This section describes a search for the strain along [001] under uniaxial stress that brings the mean nearest-neighbour distance of MgZnCd2O4 (Pm) to 2.0499 Å, within 0.0007 Å. All runs use MACE-MPA-0 in MACE 0.3.16. Calculations are available only at the following settings: 0, +1, +2 and +3 %.

An initial calculation at 0 % yields 2.0482 Å. The present value is too low. As stretching a crystal usually moves its atoms apart, the appropriate next setting is +2 %. The calculation at this setting gives 2.0556 Å. As the values at 0 % and +2 % lie on either side of the target, +1 % is taken as the next setting, with the result 2.0518 Å. The target of 2.0499 Å lies between the results for 0 % and +1 %, which are neighbouring settings, but neither result is within the tolerance. The closer of the two is 0 %, with 2.0482 Å. Linear interpolation between the two results places the target at about +0.5 %.